It is to be determined which of 13 crystals that contain lutetium reaches a shear modulus of 77.5 GPa, with a tolerance of 3.0 GPa. The calculations are run one candidate at a time in SevenNet, with SevenNet-l3i5.

From earlier calculations, the following values of mean nearest-neighbour distance are available for the candidates:

| candidate | structure | mean nearest-neighbour distance (Å) |
|---|---|---|
| LaLu3Zr4O14 | R-3m | 2.152 |
| LuScTi2O7 | C2/c | 1.898 |
| LuZrAuPt3 | Cm | 2.846 |
| LuScF6 | P2/m | 2.156 |
| LuNbO4 | Cmmm | 2.040 |
| LaLuSO2 | P3m1 | 2.234 |
| LuYMgGe2 | Cmmm | 2.753 |
| Li2LuInO4 | I-4m2 | 2.197 |
| Lu2Zn4CoPb4 | Pmm2 | 2.866 |
| Lu2ScAlO6 | R-3 | 1.999 |
| Gd4LuSc3O12 | P-1 | 2.149 |
| LaLuAl2O6 | Fm-3m | 2.029 |
| Lu2AlGaB8 | Amm2 | 1.971 |

Among crystals that contain lutetium, a larger mean nearest-neighbour distance has mostly been found together with a lower shear modulus in earlier results. The choice of the next candidate was guided by this.

For Li2LuInO4, the first candidate, a shear modulus of 44.7 GPa is calculated. With the result below the target, Lu2AlGaB8 is calculated next, as its mean nearest-neighbour distance of 1.971 Å is smaller. This yields 101.4 GPa. Fitting a straight line to the last two results gives a mean nearest-neighbour distance of about 2.066 Å. So LuNbO4 is next, at 2.040 Å. Its result is 76.7 GPa. The target of 77.5 GPa is met within the tolerance, so this crystal is the one that was looked for.